### The elastic constant C33 of crystals of space group P4/mmm that contain gold and the search for a target value

This section identifies which of 10 crystals of space group P4/mmm that contain gold has an elastic constant C33 of 256 GPa, within 10 GPa. We calculated candidates one by one with SevenNet-l3i5 in SevenNet.

The table below lists the volume per atom of each candidate from earlier calculations.

```
candidate  volume per atom (Å³)
NaAuO                    16.048
InAuSe                   30.224
ScZnAu6                  18.004
Cu6AuSn                  13.898
Mn6GaAuC2                11.966
Ni7Au                    11.734
Ga2FeAu                  14.378
AuPdSn4                  24.915
NiAuSn4                  23.667
NaAu2N                   21.244
```

Earlier results for crystals of space group P4/mmm that contain gold show that those with a larger volume per atom mostly have a lower elastic constant C33. We used this to guide the choice.

Cu6AuSn was calculated first. It gives 156 GPa.

The result falls short of the target. Ni7Au, with its smaller volume per atom of 11.734 Å³, gives 259 GPa.

Its value matches 256 GPa within the tolerance, so this crystal is the one we looked for.